Finding the biaxial strain in the (10-10) plane at which HfFe6Ge6 (P6/mmm) reaches a wanted density

For HfFe6Ge6 (P6/mmm), we ask which biaxial strain in the (10-10) plane gives a density of 8.93 g/cm³, with a tolerance of 0.02 g/cm³, and answer it with PET-OMat-S runs in UPET 0.3.1. Runs can be performed at -2.4, -1.6, -0.8 and 0 %, but not at any intermediate setting.

The first calculation, at −1.6 %, yields 9.04 g/cm³. Because stretching a crystal usually lowers its density, a value that is too high points toward 0 %. That run gives 8.84 g/cm³.

Fitting a straight line to the last two runs gives about −0.72 %. Running at −0.8 %, the nearest setting, yields 8.94 g/cm³. That result meets the target of 8.93 g/cm³ within the tolerance, and we stop after three runs.

All the runs described above appear in the following table, in the order in which they were made.

| strain (%) | density (g/cm³) |
|---|---|
| −1.6 | 9.04 |
| 0 | 8.84 |
| −0.8 | 8.94 |